We look for a density of 11.35 g/cm³, within 0.30 g/cm³, among 8 crystals that contain cobalt, calculating one candidate at a time with PBE in VASP.

Each candidate's mean atomic mass is already available:

\begin{tabular}{lrr}
\hline
candidate & structure & mean atomic mass (u) \\
\hline
Co2Sn & P-6m2 & 78.86 \\
FeCo3Ge4 & R3 & 65.40 \\
Al3FeCo2 & P4/mmm & 42.44 \\
Al2Co & F-43m & 37.63 \\
CdCo2 & cubic Laves & 76.76 \\
CoPb & CsCl type & 133.07 \\
CoO & R3m & 37.47 \\
V2Co & cubic Laves & 53.61 \\
\hline
\end{tabular}

In earlier results for crystals that contain cobalt, the density mostly rises with the mean atomic mass, so a higher mean atomic mass points to a higher density. This guides our choice. First comes V2Co: 7.03 g/cm³. The result is below the target, so we move to a higher mean atomic mass. The crystal Co2Sn, at 78.86 u, gives 8.21 g/cm³. Since the value is too low, the next candidate has a higher mean atomic mass: CoPb with 133.07 u, giving 12.19 g/cm³. After three runs, we stop. The results and the search rule point to a mean atomic mass between 78.86 u and 133.07 u for the wanted crystal. No candidate left untried has a value there. The nearest we found was 12.19 g/cm³, for CoPb.